The question here is which strain along [11-20] under uniaxial stress brings the mean nearest-neighbour distance of HfSe2 (CdI2 type) to 2.663 Å, within 0.001 Å. I ran r2SCAN+rVV10 in VASP 6.6.1 to find it. The available runs cover -1.5, -1, -0.5 and 0 % and nothing in between.

My first calculation is at 0 %. It gives 2.666 Å.

With the value too high, I used what is known from physics: stretching a crystal usually moves its atoms apart. That pointed me to -1 %, and the run gave 2.660 Å.

From a straight line through the last two runs I expect the target near -0.50 %, so I go to -0.5 %, the closest available. The result is 2.663 Å.

This lies close enough to the target of 2.663 Å, and I stopped after three runs.